# Search among crystals that contain oxygen for a crystal with a set density

The question addressed is which of 12 crystals that contain oxygen has a density of 5.121 g/cm³, within 0.200 g/cm³. The density is calculated one candidate at a time with PBE in VASP 6.6.1.

Each candidate is listed below with its mean atomic mass, which was known beforehand.

```
candidate	mean atomic mass (u)
ZrO2 (C2/m)	41.07
MgZn4O (P-6m2)	50.30
SiO2 (R-3m)	20.03
MgNb2O4 (Pmma)	39.16
SnBiO2 (P-4m2)	89.92
InCu3O3 (P4/mmm)	50.49
SnBi2O5 (Amm2)	77.08
SnBi3O (Pm-3m)	152.33
In2Ge2O3 (Immm)	60.41
HoO3 (Fm-3m)	53.23
Mg3Zn2O3 (P4/nmm)	31.46
Mg3O (I4/mmm)	22.23
```

The selection is guided by a trend seen in earlier results for crystals that contain oxygen: where the mean atomic mass is higher, the density is mostly higher as well. A first calculation was made for ZrO2, giving 4.514 g/cm³. Since the result was too low, InCu3O3 was chosen next for its higher mean atomic mass of 50.49 u. A value of 5.590 g/cm³ was obtained. Drawing a straight line through the last two results gives a mean atomic mass of about 46.38 u for the target. Among those left, MgZn4O (50.30 u) is nearest, and it yielded 5.277 g/cm³. The target of 5.121 g/cm³ is met by this crystal, so the search is ended here.